### Search over biaxial strain in the (001) plane for a target density of states near the Fermi level of InAgSe2 (P4/nmm)

Calculations with PBEsol in VASP are used to find the biaxial strain in the (001) plane at which the density of states near the Fermi level of InAgSe2 (P4/nmm) comes to 0.312 states/eV per atom, within 0.003 states/eV per atom. For this question, results can be obtained at -3, -1.5, 0, +1.5 and +3 % only.

A first run was made at 0 %, giving 0.287 states/eV per atom. The result is too low. Since one run does not show which way to go, a second run was made at +1.5 %, giving 0.304 states/eV per atom. Since the last step moved in the right direction but fell short, a run further on, at +3 %, was made and gave 0.319 states/eV per atom. With +3 %, the closest result of 0.319 states/eV per atom is obtained, but it is not within the tolerance. The target of 0.312 states/eV per atom is enclosed by the results for the neighbouring settings +1.5 % and +3 %. If a straight line is drawn between these two results, the target is reached at about +2.3 %.